**Al2GaN3 (P3m1): thickness of a film with (11-20) faces required for a specified mean nearest-neighbour distance**

This search looks for the thickness of a film with (11-20) faces that brings the mean nearest-neighbour distance of Al2GaN3 (P3m1) to 1.8354 Å, to within 0.0010 Å, using PBEsol calculations in VASP. Calculations can be performed at 4.7, 6.2, 7.8 and 9.4 Å only.

At 9.4 Å, the first run yields 1.8570 Å.

With the first run at an end of the range and its value too high, only one direction is left to explore. The workflow continues with 6.2 Å: 1.8358 Å.

This value is close enough to the target, and the search stops here.